Here is how I searched the 13 crystals that contain hafnium for one with a density of 6.86 g/cm³, to within 0.30 g/cm³. Each density was calculated separately with PET-OMat-S in UPET.

I started from the known mean atomic mass of each candidate, listed in the table below.

\begin{tabular}{lr}
\hline
candidate & mean atomic mass (u) \\
\hline
HfVSiC (R3m) & 67.38 \\
Hf3P2 (Pnma) & 119.48 \\
HfSe2 (P4\_2/nmc) & 112.14 \\
HfTi2MoO8 (P2) & 41.51 \\
HfPd2 (I4/mmm) & 130.44 \\
Hf2Si3Sn2C3 (R3m) & 71.47 \\
MgHfAs2 (I-42d) & 88.16 \\
Hf5P3CN (Cm) & 101.14 \\
MgHfAg2Se4 (P-3m1) & 91.80 \\
Hf2TiGeO8 (P-4m2) & 50.46 \\
ZrHf3O8 (P-4m2) & 62.89 \\
Zr2HfTi3N6 (C2/m) & 49.05 \\
HfW3Si3Ge (Pm) & 110.86 \\
\hline
\end{tabular}

In earlier results for crystals that contain hafnium, the ones with a higher mean atomic mass mostly have a higher density too, so I picked candidates with that in mind.

The first candidate was HfTi2MoO8, with a density of 5.40 g/cm³.

Being too low, the result pointed to a crystal with a higher mean atomic mass. That was ZrHf3O8, at 62.89 u, with a result of 9.22 g/cm³.

The last two results, joined by a straight line, point to a mean atomic mass of about 49.68 u. Among the remaining crystals Zr2HfTi3N6 is closest, with 49.05 u, and it gave 7.44 g/cm³.

The short answer is that we did not find it. Everything we have computed points to a mean atomic mass between 41.51 u and 49.05 u, and the rule guiding the search says the same, yet no remaining candidate sits in that interval. Across all three runs, the result that came closest was that of Zr2HfTi3N6, with 7.44 g/cm³.